# Crystals that contain silicon: screening by Young's modulus

Search among 12 crystals that contain silicon for a Young's modulus of 240.5 GPa, tolerance 8.0 GPa. Each candidate run separately with GFN1-xTB in tblite. Earlier calculations give the volume per atom of each candidate. They are listed below.

| candidate | volume per atom (Å³) |
|---|---|
| Si5Sn2Pb (Cmm2) | 25.643 |
| GeSiC2 (P3m1) | 11.800 |
| Si5SnN8 (I-4) | 10.915 |
| VSi5C6 (P-4m2) | 11.181 |
| Si3PbC4 (P3m1) | 12.610 |
| Si3GeC4 (P-43m) | 11.505 |
| Co2Ni2Si3Ge (P1) | 12.880 |
| HfSi4C5 (P3m1) | 12.276 |
| Co3PtSi4 (Pm) | 13.343 |
| Si4Ge7Sn (Cm) | 24.067 |
| Si6Ge4SnC (Cm) | 21.051 |
| Si4GeSnC4 (Imm2) | 13.231 |

For crystals that contain silicon, a larger volume per atom mostly goes with a lower Young's modulus. That is from earlier results. We use it to pick the next candidate.

Began with Si3GeC4, which gives 319.4 GPa.

Over target, so larger volume per atom next. Candidate Co3PtSi4, volume per atom 13.343 Å³. Result: 177.4 GPa.

Linear estimate for volume per atom: 12.526 Å³. Si3PbC4 is closest among those left, with 12.610 Å³. Value 269.1 GPa.

Too high. Next comes Si4GeSnC4, whose volume per atom is larger at 13.231 Å³. Its result is 236.3 GPa.

So this crystal meets the target of 240.5 GPa. Search finished after four runs.